In search of the right thickness of a film with (11-20) faces: the minimum direct gap of BeSe (wurtzite)

Using LDA in VASP 6.6.1, I looked for the thickness of a film with (11-20) faces at which the minimum direct gap of BeSe (wurtzite) equals 2.972 eV to within 0.010 eV. Before these calculations, I had relaxed the crystal structures with PBE. The settings available to me were limited to 3.7, 7.3, 11 and 14.6 Å.

I started at 7.3 Å and got 3.094 eV. The value is above the target. With only one point I cannot yet tell the direction, so my second run is at 3.7 Å, giving 3.706 eV.

Wrong direction. On the other side, at 11 Å, the result is 2.996 eV. Right direction, not far enough. The next run, at 14.6 Å, gives 2.967 eV. This falls within the tolerance, and I stopped there.

For completeness, here are all the runs described above, in the order I made them.

\begin{tabular}{lr}
\hline
thickness (Å) & minimum direct gap (eV) \\
\hline
7.3 & 3.094 \\
3.7 & 3.706 \\
11 & 2.996 \\
14.6 & 2.967 \\
\hline
\end{tabular}